Density of states near the Fermi level across a set of crystals of space group Cmmm

The aim is to find, among 10 crystals of space group Cmmm, one with a density of states near the Fermi level of 0.56 states/eV per atom within 0.05 states/eV per atom. Candidates are calculated one after the other with MS2 in VASP 6.6.1. The table below lists the mean nearest-neighbour distance of each candidate from earlier calculations.

| candidate | mean nearest-neighbour distance (Å) |
|---|---|
| Ta3NbC4 | 2.218 |
| NbMo | 2.775 |
| TiTa3C4 | 2.203 |
| TaNb | 2.850 |
| ZrTa3C4 | 2.232 |
| HfTi | 2.923 |
| HfTa | 2.913 |
| ZrHf | 3.068 |
| NbW | 2.777 |
| NbRe | 2.747 |

Earlier results for crystals of space group Cmmm show that those with a larger mean nearest-neighbour distance mostly have a higher density of states near the Fermi level. This trend guides the choice of candidates.

For the first candidate, Ta3NbC4, the density of states near the Fermi level comes out as 0.32 states/eV per atom.

The result falls short of the target. The next candidate therefore has a larger mean nearest-neighbour distance: ZrTa3C4 (2.232 Å), which gives 0.30 states/eV per atom.

ZrTa3C4 does not follow the expected trend: its result moved away from the target. Other factors besides the mean nearest-neighbour distance matter, and further candidates are calculated. Being below the target, this calls for a larger mean nearest-neighbour distance. NbRe, at 2.747 Å, gives 0.55 states/eV per atom.

The crystal matches the target value 0.56 states/eV per atom within the tolerance, which ends the search.